The aim is the pressure at which the minimum direct gap of KMg4As2P (P4/mmm) comes to 2.085 eV, within 0.020 eV. The runs use G0W0@r2SCAN in VASP. The geometries used here were relaxed with HSE06 in an earlier step. No setting other than 0, 1, 2, 3 and 4 GPa can be run.

Run one, at 0 GPa: 2.347 eV.

An extreme setting was tried first and returned a value above the target. The search continues on the one side left, with 2 GPa, which gives 2.086 eV. That result meets the target of 2.085 eV within the tolerance. The search stops after two runs.